Out of 10 films with (100) faces that contain chlorine, which one has a surface energy of 0.72 J/m², to within 0.02 J/m²? I calculated the candidates one by one with PBEsol in Quantum ESPRESSO.

The mean nearest-neighbour distance values below come from earlier calculations, one for each candidate.

| candidate | crystal structure | film | mean nearest-neighbour distance (Å) |
|---|---|---|---|
| Ca2CuCl2O2(100) | I4/mmm | 3.8 Å | 2.252 |
| PbCl2(100) | Pnma | 7.5 Å | 2.735 |
| Sr2CN2Cl2(100) | C2/m | 4.8 Å | 2.004 |
| Zn2NCl(100) | Pna2_1 | 9.1 Å | 1.957 |
| Na5Br2Cl3(100) | C2/m | 9.1 Å | 2.758 |
| ZrBN2Cl(100) | I-4m2 | 5.9 Å | 1.741 |
| CsCrCl3(100) | C2/m | 6.2 Å | 2.587 |
| LaClO(100) | P4/nmm | 8.1 Å | 2.523 |
| Sb2PClO(100) | P4/nmm | 7.8 Å | 2.394 |
| MnZnCl2F2(100) | Cmmm | 10.2 Å | 2.139 |

In films with (100) faces that contain chlorine, the mean nearest-neighbour distance and surface energy have tended to move in opposite directions in earlier results: a larger mean nearest-neighbour distance mostly means a lower surface energy. That guides the search. Starting with Sr2CN2Cl2(100), the calculated surface energy is 0.62 J/m². Since the result is too low, I moved to a crystal with a smaller mean nearest-neighbour distance, namely Zn2NCl(100) (1.957 Å), which gives 0.71 J/m². With this result the crystal counts as a match for 0.72 J/m², and no further candidates need to be checked.